The candidates are 11 crystals of space group P-1 that contain oxygen. The goal is a transverse speed of sound of 2.04 km/s, within 0.10 km/s. We calculate the transverse speed of sound of one candidate after another, with PBEsol in VASP.

For every candidate, the mean atomic mass is already available:

| candidate | mean atomic mass (u) |
|---|---|
| ZrSi2GeO8 | 29 |
| SrCaMg2O8 | 25 |
| CsKTl2O2 | 102 |
| K2AgAuO4 | 56 |
| TiSi2GeO8 | 25 |
| HfTiSn2O8 | 49 |
| TiSiSn2O8 | 37 |
| ScTaO4 | 48 |
| Si2GeSnO8 | 31 |
| SiGe2SnO8 | 35 |
| HfSi2GeO8 | 36 |

Among crystals of space group P-1 that contain oxygen, earlier results link mean atomic mass and transverse speed of sound. A higher mean atomic mass mostly means a lower transverse speed of sound. We pick candidates on that basis.

First candidate: TiSi2GeO8. Result: 5.71 km/s. This is too high, so we need a higher mean atomic mass. K2AgAuO4 has 56 u. Its result is 2.06 km/s. So this is the crystal we wanted. It meets 2.04 km/s.